### Searching crystals of space group R3m for a given maximum zone-centre phonon frequency without LO shift

Calculations with MACE-MPA-0 in MACE 0.3.16, done one candidate at a time, were used to find which of 12 crystals of space group R3m has a maximum zone-centre phonon frequency without LO shift of 166 cm⁻¹, within 20 cm⁻¹.

The table lists the bulk modulus for each candidate, from previous calculations.

| candidate | bulk modulus (GPa) |
|---|---|
| Si4Ge5Pb | 68.3 |
| HfV4CN4 | 251.2 |
| SrZrNi2Sb2 | 59.3 |
| Sc3ZnGaCdO8 | 149.4 |
| Al3NiAg | 94.8 |
| Cd3Hg2Te3Se2 | 35.4 |
| Hf2Ti2N3 | 225.6 |
| Al3In2As3P2 | 72.5 |
| In5Au2Sb7 | 42.4 |
| Al3CoCu3 | 114.5 |
| AlInCdO4 | 143.7 |
| HfTi4Nb2N7 | 270.5 |

For crystals of space group R3m, previous results show a trend: higher bulk modulus, mostly higher maximum zone-centre phonon frequency without LO shift. The choice of candidates follows it. The first run, for HfV4CN4, gives 547 cm⁻¹. Too high. Moving to a lower bulk modulus, I ran Al3In2As3P2 (bulk modulus 72.5 GPa) and got 421 cm⁻¹. Above target, so the next candidate has a lower bulk modulus: Cd3Hg2Te3Se2 at 35.4 GPa. It gives 173 cm⁻¹. That is close enough to 166 cm⁻¹ to be within the tolerance, so this crystal is the one sought.